Search over share of As replaced by P for a chosen mean nearest-neighbour distance of AlGaSbAs (P3m1)

The target was a mean nearest-neighbour distance of 2.453 Å for AlGaSbAs (P3m1), within 0.003 Å, reached by varying the share of As replaced by P. The calculations used PET-MAD-S 1.6+D3(BJ) in UPET. Runs were possible only at 0, 33.3, 66.7 and 100 %.

The search started at 33.3 %, which gave 2.466 Å. Too high, but one point did not fix the direction. A second run at 66.7 % gave 2.451 Å.

The result fell inside the tolerance, so no further runs were made. The search took two runs. An interpolation between the runs placed an exact value of 2.453 Å at about 62.2 %.